Target mean nearest-neighbour distance for NbW2CN2 (Amm2): search over strain along [100] under uniaxial stress

The aim is to find the strain along [100] under uniaxial stress at which NbW2CN2 (Amm2) has a mean nearest-neighbour distance of 2.1894 Å, to within 0.0010 Å. Calculations use r2SCAN in VASP. The available runs cover -3, -2, -1 and 0 % and no other settings.

A first run at 0 % yields 2.1963 Å. Setting -2 % is tried next and gives 2.1826 Å. The choice follows from the last result being too high, since stretching a crystal usually moves its atoms apart.

From the last two runs, a linear estimate gives -1.0 %. At -1 %, the closest available setting, the result is 2.1892 Å. The result is close enough to 2.1894 Å, and no further runs are needed.

The runs from this report are summarised below in the order they were made.

| strain (%) | mean nearest-neighbour distance (Å) |
|---|---|
| 0 | 2.1963 |
| -2 | 2.1826 |
| -1 | 2.1892 |